The aim here is a volume per atom of 26.01 Å³ for TiBr2F2 (Cmmm), accurate to 0.06 Å³, and the setting to vary is the biaxial strain in the (010) plane. All runs use MACE-MPA-0+D3(BJ) in MACE. It is worth stating the constraint explicitly: the only settings available for runs are -0.8, 0, +0.8 and +1.6 %.

Starting at 0 %, we find 25.22 Å³.

The value so far is too low. Since stretching a crystal usually gives it more volume, the next setting should lie on the side this indicates, and so we take +1.6 %, which gives 26.01 Å³. With this the target of 26.01 Å³ is reached within the tolerance, and the search ends after two runs.